### MgZnO2 (P3m1): mean nearest-neighbour distance against biaxial strain in the (11-20) plane

For MgZnO2 (P3m1), the mean nearest-neighbour distance is to be brought to 1.9587 Å within 0.0007 Å by choosing the biaxial strain in the (11-20) plane. Runs use LDA in SIESTA 5.4.2. Calculations are limited to 0, +1, +2 and +3 %.

The first run, at 0 %, gives 1.9545 Å. So far the result is too low. It is known that stretching a crystal usually moves its atoms apart. The search therefore moves to +1 %, which gives 1.9582 Å. This lies close enough to the target of 1.9587 Å, and the search stops after two runs.